## Step by step: choosing the pressure for a wanted mean nearest-neighbour distance in CaCN2 (R-3m)

For CaCN2 (R-3m), we looked for the pressure at which the mean nearest-neighbour distance was 1.516 Å, give or take 0.001 Å. We ran PBEsol in Quantum ESPRESSO at one setting after another. We restricted ourselves to 0, 2, 4, 6 and 8 GPa, because no calculations could be carried out at any other setting.

The first run, at 0 GPa, gave 1.536 Å. We were too high at this stage. Since pressure usually brings the atoms closer together, we moved to 2 GPa, on the side that should correct this. That run gave 1.529 Å. Using a linear estimate from the last two runs, we expected the target at about 5.7 GPa. The run at 6 GPa, the nearest available setting, gave 1.516 Å. The value lay within the tolerance, and the search was complete after three runs.